**KNaTiO3 (C2/c): the strain along [010] under uniaxial stress required for a given uniaxial stress**

The question was at which strain along [010] under uniaxial stress the uniaxial stress of KNaTiO3 (C2/c) reaches −1.36 GPa, within 0.20 GPa. It was answered by calculations with PET-OMAD-S in UPET. No runs can be made at settings other than -3, -1.5, +1.5 and +3 %.

First, a run at +1.5 % was made, giving 1.15 GPa. So far the value is too high. The next setting, −1.5 %, was picked on the side indicated by the fact that more stretching needs more tensile stress, and it gave −1.32 GPa. This agrees with the target of −1.36 GPa within the tolerance. In total, two runs were made.